# Searching over biaxial strain in the (110) plane for a target Drude plasma energy in OsO2 (rutile)

Here we search for one setting. What biaxial strain in the (110) plane brings the Drude plasma energy of OsO2 (rutile) to 3.43 eV? We accept any result within 0.02 eV. The runs use the unnamed code with r2SCAN. Our choice is limited to -4.5, -3, -1.5 and 0 %. Any other setting is outside what we can compute.

First try: -1.5 %. This gives 3.53 eV.

The value is above the target. With a single point we cannot yet see the direction. We try -4.5 %. The result is 3.83 eV.

Draw a straight line through the last two runs. It reaches the target at about -0.5 %. The nearest available setting is 0 %. It gives 3.43 eV.

That is within the tolerance, so the search ends.